The target is a volume per atom of 25.427 Å³ for ZnTe (P6_422), within 0.050 Å³. The setting to vary is the biaxial strain in the (11-20) plane. Each run uses WC in SIESTA 5.4.2. We can run the calculation at -3.6, -2.4, -1.2 and 0 %, and at no other setting.

The search begins at 0 %. This gives 25.784 Å³.

The value so far is too high. We know that stretching a crystal usually gives it more volume. The next setting is therefore −2.4 %. It gives 25.128 Å³.

A straight line through the last two runs reaches the target at about −1.3 %. The nearest available setting is −1.2 %. It gives 25.456 Å³.

This matches the target of 25.427 Å³ within the tolerance. The search ends after three runs.